### Biaxial strain in the (0001) plane required for a given band gap of Ga2TeSe (R3m)

The objective is a band gap of 1.030 eV for Ga2TeSe (R3m), to within 0.010 eV, by adjusting the biaxial strain in the (0001) plane. Each run is an r2SCAN+D3(BJ) calculation in GPAW. Calculations are available only at the following settings: -2.25, -1.5, -0.75 and 0 %.

An initial run is made at -2.25 % and gives 1.101 eV. The first run used the setting at one end of the available range, and its result was too high. Only settings on one side therefore remain, and the next run uses -1.5 %. It gives 1.036 eV. This satisfies the tolerance, and the search is concluded.